At which strain along [1-100] under uniaxial stress does the band gap of AlN (wurtzite) reach 4.16 eV, within 0.01 eV? Calculations with LDA in Elk 10.4.9 answer this. All calculations start from structures relaxed with PBEsol. The available settings are limited to -0.5, 0, +0.5 and +1 %.

The first run is at 0 % and gives 4.20 eV.
The result lies above the target. The direction is not yet known from a single run. A second run at −0.5 % gives 4.24 eV.
Joined by a straight line, the last two runs reach the target at about +0.50 %. So the next run is at +0.5 %, the nearest setting available. It gives 4.16 eV.
This lies within the tolerance. The search ends after three runs.

Below is every run from this search, earliest first.

```
strain (%)  band gap (eV)
0                    4.20
−0.5                 4.24
0.5                  4.16
```